Calculations with PBEsol in VASP tell us at which share of In replaced by Al the band gap of GaIn3O6 (R3) equals 2.93 eV within 0.20 eV. Only the settings 0, 33.3, 66.7 and 100 % are available for a run, and the search stays within them.

The first run, at 0 %, gives 1.32 eV. The search starts at the end of the available range, but the value there is too low. As a result, every remaining candidate lies on one side, and 33.3 % comes next. It yields 2.04 eV.

A linear estimate from the last two runs puts the target near 74 %. We run the nearest available setting, 66.7 %, and obtain 3.04 eV. This lies within the tolerance, so the search stops after three runs.

The table lists each of these runs in turn, from first to last.

```
share replaced (%)	band gap (eV)
0	1.32
33.3	2.04
66.7	3.04
```